At which pressure does the bulk modulus of KBr (rock salt) reach 42 GPa, within 1 GPa? This is answered by calculations with PBEsol in Quantum ESPRESSO. Only the settings 0, 1.5, 3 and 6 GPa can be computed.

The first run, at 0 GPa, gives 16 GPa. Since the first run sat at the end of the available range and fell short of the target, the remaining candidates all lie on one side. 3 GPa is taken next and yields 30 GPa.

A straight line through the last two runs reaches the target at about 5.6 GPa. The nearest available setting is 6 GPa, which gives 42 GPa. The result lies within the tolerance of the target value, and the search stops after three runs.